Objective: a Young's modulus of 119 GPa ± 10 GPa among 14 crystals that contain tantalum. Method: PET-OMAD-S in UPET, one candidate per run. Table of formation energies for all candidates, taken from earlier calculations:

| candidate | formation energy (eV/atom) |
|---|---|
| Ti3Ta3Cu2Ru4 (P-3m1) | −0.33 |
| TaMoN (I-4m2) | −0.76 |
| Ta2Ag (Fmmm) | 0.15 |
| Ta3NbSiC3 (Immm) | −0.26 |
| TaWMoN3 (P-6m2) | −0.73 |
| TaWMo10 (I4/mmm) | −0.04 |
| TaWMo2 (P2/m) | −0.07 |
| Ta5Nb (P2/m) | 0.00 |
| Ta2GeC (Immm) | −0.17 |
| Ta3Pt (Pm-3n) | −0.43 |
| Ta3Nb (Fm-3m) | 0.00 |
| TaSi5Ge6 (C2) | 0.27 |
| Ta2Nb2C3 (R3m) | −0.62 |
| Ta3NbC4 (I4/mmm) | −0.68 |

Earlier results for crystals that contain tantalum show that those with a higher formation energy mostly have a lower Young's modulus. This guides the choice of candidates.

Starting with Ta3NbSiC3, the calculated Young's modulus is 312 GPa.

The value exceeds the target. Next is TaSi5Ge6, which has a higher formation energy (0.27 eV/atom). Result: 73 GPa.

A straight line through the last two results puts the target at a formation energy of about 0.17 eV/atom. Of the remaining candidates, Ta2Ag (0.15 eV/atom) is nearest. It gives 117 GPa.

This crystal meets the target, and no further candidates need to be checked.